For ZrNbN2 (P-6m2), the aim is a mean nearest-neighbour distance of 2.2646 Å, within 0.0030 Å, and the biaxial strain in the (0001) plane needed for it is sought through calculations with r2SCAN in the unnamed code. Runs could be performed at -3, -1.5, 0, +1.5 and +3 % and at no other settings.

To begin with, a run at 0 % gives 2.2318 Å. Here the value was too low, and stretching a crystal usually moves its atoms apart. The next setting chosen on that basis was +1.5 %, giving 2.2475 Å. Drawing a straight line through the last two results puts the target near +3.1 %, so the next run is at +3 %, the closest setting available. It gives 2.2626 Å. The result falls within the tolerance, which concluded the search.